**Finding the share of S replaced by Se that gives LaBiS2O (single layer) a target lattice parameter a**

This search aims to find the share of S replaced by Se at which LaBiS2O (single layer) attains a lattice parameter a of 4.034 Å, to within 0.004 Å, using PBE calculations in VASP 6.6.1. Runs were possible at 0, 25, 50, 75 and 100 % and at no other settings, which limits the question to these points.

A first calculation at 50 % gives 4.104 Å.
The result lies above the target, and with only one run the direction is unknown, so a second run follows at 0 %, giving 4.036 Å.
The value is therefore acceptable, and the search concludes after two runs in total.